Objective: find the biaxial strain in the (10-10) plane at which the maximum zone-centre phonon frequency without LO shift of Zn2BeS3 (P3m1) reaches 574.29 cm⁻¹ within 2.00 cm⁻¹. Each run is a PBEsol calculation in VASP. Runs are available only at the following settings: 0, +1, +2 and +3 %.

At +3 %, the calculated value is 552.99 cm⁻¹. First run: boundary setting, value too low. Consequently only one direction is open. The next run, with +2 %, returns 564.14 cm⁻¹. From a linear estimate the target lies at about +1.1 %. At +1 %, the nearest available setting, the value is 575.29 cm⁻¹. This value lies within the tolerance around the target of 574.29 cm⁻¹, so the search stops here.